### Strain along [0001] under uniaxial stress and the density of AlGaO3 (R-3)

This part of the data set records a search for the strain along [0001] under uniaxial stress that brings the density of AlGaO3 (R-3) to 5.26 g/cm³, to within 0.01 g/cm³, using calculations with PET-OMAD-S in UPET 0.3.1. Because runs are possible only at -1.2, 0, +1.2 and +2.4 %, any setting outside this list lies beyond what the data set can address.

The search begins at -1.2 %, where the result is 5.30 g/cm³.

The value so far was too high, and since stretching a crystal usually lowers its density, the search moved to 0 %, which gave 5.26 g/cm³.

This is within the tolerance of the target, so the search ended here after two runs.